Searching films with (110) faces for a target ionisation energy

Which of 13 films with (110) faces has an ionisation energy of 5.7 eV, within 0.2 eV? We calculate the ionisation energy one candidate at a time with PBEsol in VASP. The table below lists the mean nearest-neighbour distance for every candidate, taken from earlier calculations.

| candidate | crystal structure | film | mean nearest-neighbour distance (Å) |
|---|---|---|---|
| Ta2O5(110) | Cmmm | 7.3 Å | 1.888 |
| BeTe(110) | zinc blende | 9.9 Å | 2.393 |
| CsI(110) | rock salt | 10.8 Å | 3.720 |
| SiO2(110) | C222_1 | 4.4 Å | 1.633 |
| SiGeO4(110) | I4_1md | 8.6 Å | 1.769 |
| BaTe(110) | rock salt | 14.7 Å | 3.399 |
| LuNbO4(110) | I4_1/amd | 10.1 Å | 1.902 |
| Ga2InP3(110) | Cmc2_1 | 7.7 Å | 2.355 |
| In2SbP(110) | – | 8 Å, Sb at the surface | 2.573 |
| AlSb(110) | zinc blende | 17.5 Å | 2.663 |
| Li3Cu2I5(110) | – | 10 Å, Cu at the surface | 2.711 |
| TiSiO4(110) | Imm2 | 9.7 Å | 1.653 |
| InAs(110) | zinc blende | 8.6 Å | 2.621 |

In earlier results for films with (110) faces, mean nearest-neighbour distance and ionisation energy mostly move in opposite directions: a larger mean nearest-neighbour distance tends to mean a lower ionisation energy.

The search begins with BeTe(110), which gives 5.3 eV.

Since the result is below the target, we pick a crystal with a smaller mean nearest-neighbour distance, namely Ga2InP3(110) (2.355 Å). It gives 5.5 eV.

This is close enough, so the search ends with this crystal after two runs.